## The pressure that brings Li2O (antifluorite) to the wanted mean nearest-neighbour distance

For Li2O (antifluorite), I look for the pressure at which the mean nearest-neighbour distance comes to 1.915 Å, within 0.005 Å, using PBEsol in GPAW. Keep in mind that the setup allows 0, 4, 8, 12 and 16 GPa and nothing else.

I start at 0 GPa and get 2.012 Å.

At this point the result is too high, and pressure usually brings the atoms closer together. That points to 4 GPa, and the run there gives 1.983 Å.

A straight line through the last two results points to about 13.4 GPa. I run 12 GPa, the closest setting available, and it gives 1.936 Å.

From the last two runs, a linear estimate gives about 15.6 GPa. The nearest available setting is 16 GPa, and there I get 1.917 Å.

That settles it: 16 GPa gives 1.917 Å, within range of 1.915 Å.